Calculations with optB88-vdW in SIESTA 5.4.2 were performed for one candidate at a time, in order to identify among 11 crystals that contain platinum one whose degree of spin polarisation near the Fermi level is 19 %, within 2 %. The following table gives the volume per atom of the candidates, taken from earlier calculations.

| candidate | structure | volume per atom (Å³) |
|---|---|---|
| CrPt3 | Cu3Au type | 15.1 |
| Fe3Co3Pt2 | Pmmm | 12.7 |
| MnPt3 | Cu3Au type | 15.2 |
| FeCoNiPt | Pmmm | 12.4 |
| PtReTe4 | P2/m | 27.1 |
| CoPt3 | Cu3Au type | 14.7 |
| FePt3 | Cu3Au type | 15.1 |
| FePt | P4/mmm | 14.1 |
| CoNiPt2 | Cm | 13.5 |
| AlFePtRh | Pmmm | 14.2 |
| NiPt3 | Cu3Au type | 14.7 |

In the search, use was made of the tendency, seen in earlier results for crystals that contain platinum, of a larger volume per atom to go mostly with a lower degree of spin polarisation near the Fermi level. For PtReTe4, the first candidate, the calculation gave 12 %. Too low a result led to the choice of a crystal with a smaller volume per atom, namely MnPt3 (15.2 Å³), which yielded 18 %. The search was accordingly concluded, this crystal being the one that was looked for.